Task: among 12 crystals that contain hafnium, find one with a degree of spin polarisation near the Fermi level of 26 %, within 3 %. Method: LAK. Program: VASP 6.6.1. One candidate per run. The crystal structures were relaxed beforehand with PBEsol, a different method. The candidates, with their known mean atomic mass:

| candidate | mean atomic mass (u) |
|---|---|
| HfCrNO (R3m) | 65.12 |
| ZrHfVSe6 (P3m1) | 88.28 |
| HfCrN2 (P-6m2) | 64.62 |
| Sr2HfRuO6 (I4/m) | 55.08 |
| HfVN2 (P4/mmm) | 64.36 |
| HfMoO4 (Cmmm) | 56.41 |
| HfCr (WC type) | 115.24 |
| HfV (WC type) | 114.72 |
| HfFe2W (P4/mmm) | 118.50 |
| Hf3Co3SiGe2 (P-6) | 98.40 |
| HfVO4 (R-3m) | 48.90 |
| HfVCu2O4 (P4/mmm) | 52.56 |

Earlier data on crystals that contain hafnium: mean atomic mass and degree of spin polarisation near the Fermi level mostly move in opposite directions. So a higher mean atomic mass points to a lower degree of spin polarisation near the Fermi level. This guides the selection.

Start with HfV. The run gives 30 %.

The last result is too high, so the search moves to a higher mean atomic mass. HfFe2W (118.50 u) gives 15 %.

Below the target. Next candidate: HfCr, with a lower mean atomic mass of 115.24 u. Result: 26 %.

HfCr gives 26 %. This meets the target of 26 %, after three runs.